A screen of crystals of space group Pmmm that contain sulfur for a desired mean nearest-neighbour distance

This section seeks, among 13 crystals of space group Pmmm that contain sulfur, a crystal whose mean nearest-neighbour distance equals 3.03 Å to within 0.03 Å, with each candidate calculated in turn using PBE as implemented in GPAW.

For all candidates the mean atomic mass is known in advance, as the following table shows.

| candidate | mean atomic mass (u) |
|---|---|
| Sn2Pb2TeSe2S | 121.2 |
| Cd2Sn2TeS3 | 85.8 |
| SrCoSO | 48.7 |
| Pb4SeS3 | 125.5 |
| Ge2Sn2TeS3 | 75.8 |
| Zr3HfS8 | 59.1 |
| Sn4TeSe2S | 99.1 |
| Sn2Pb2TeS3 | 109.4 |
| CdPb3S4 | 107.8 |
| Cd3CS | 76.3 |
| CaCuSO | 37.9 |
| NbV2MoS8 | 45.6 |
| TaNbVMoS8 | 56.4 |

For crystals of space group Pmmm that contain sulfur, earlier results indicate that a higher mean atomic mass mostly comes with a larger mean nearest-neighbour distance. This relation is used to direct the search.

The first candidate is Zr3HfS8, and its mean nearest-neighbour distance is calculated to be 2.70 Å. Since this is too low, a crystal with a higher mean atomic mass is taken next: Cd2Sn2TeS3, with a mean atomic mass of 85.8 u, which gives 2.85 Å. From a straight line through the last two results, the target should correspond to a mean atomic mass of roughly 117.8 u, and the nearest remaining candidate, Sn2Pb2TeSe2S with 121.2 u, gives 3.03 Å. This crystal thus meets the target of 3.03 Å, which concludes the search.